Among 9 point defects in crystals that contain aluminium, one with a substitution energy of 4.293 eV, within 0.090 eV, was sought. The substitution energy was calculated for one candidate at a time with the unnamed plane-wave code at the PBEsol level.

Values of change in volume per atom from earlier calculations are collected below for all candidates.

| candidate | crystal structure | defect | change in volume (%) |
|---|---|---|---|
| AlIn3BiAs3 | Amm2 | Se-doped, cell of 32 atoms | -1.234 |
| AlN | zinc blende | P-doped, cell of 54 atoms | 2.812 |
| TiAl6W | P4/mmm | V-doped, cell of 32 atoms | -0.229 |
| Ti6AlSiC4 | P-6m2 | B-doped, cell of 48 atoms | 0.624 |
| ZrCr3Al2C2 | P3m1 | Mn-doped, cell of 32 atoms | 0.489 |
| La2Al7Cu | P4mm | Ag-doped, cell of 40 atoms | 0.962 |
| Mg2AlAgTe4 | I-42m | Ti-doped, cell of 40 atoms | 0.361 |
| TiAlCu2 | Heusler | Ag-doped, cell of 32 atoms | 1.448 |
| AlGa2As3 | Imm2 | Sn-doped, +0.75% biaxial strain in the (001) plane, cell of 30 atoms | 1.295 |

Earlier results for point defects in crystals that contain aluminium show that those with a larger change in volume per atom mostly have a higher substitution energy. This is used to guide the choice of candidates.

1. The search was started with Ag-doped La2Al7Cu. Its substitution energy was found to be 0.135 eV.
2. Since the last result was too low, a candidate with a larger change in volume per atom was taken. For P-doped AlN (2.812 %), 4.354 eV was obtained.

The target of 4.293 eV is thus met within the tolerance, and the search is concluded after two runs.